Memo: which of the crystals that contain germanium meets the wanted maximum zone-centre phonon frequency without LO shift

I want to find which of the 12 crystals that contain germanium reaches a maximum zone-centre phonon frequency without LO shift of 147.95 cm⁻¹, within 20.00 cm⁻¹. To answer this I calculate one candidate at a time with PBEsol in the unnamed code. The table below lists the volume per atom of each candidate from earlier calculations.

| candidate | structure | volume per atom (Å³) |
|---|---|---|
| PtGe | NiAs type | 16.9 |
| Cs2GePbI6 | Fm-3m | 44.1 |
| SiGe3 | P-4m2 | 22.0 |
| La2MgGeO6 | R-3 | 11.6 |
| Fe2CoGe | F-43m | 11.2 |
| GeSb2Se4 | I-4m2 | 25.4 |
| ZrNiGe2 | P4/nmm | 15.8 |
| GePbAs2 | I-42d | 25.3 |
| Si5GeN8 | R-3m | 8.6 |
| CoPtSiGe | Pmn2_1 | 13.8 |
| PtGe | wurtzite | 16.7 |
| MnRh2Ge | Heusler | 13.5 |

Earlier results for crystals that contain germanium show that those with a larger volume per atom mostly have a lower maximum zone-centre phonon frequency without LO shift. This relation guides the choice among the candidates.

For GePbAs2, the first candidate, I get 265.31 cm⁻¹. Above the target, so next comes GeSb2Se4, whose volume per atom is larger at 25.4 Å³. It gives 138.99 cm⁻¹. This is the crystal I was looking for, so the search ends here.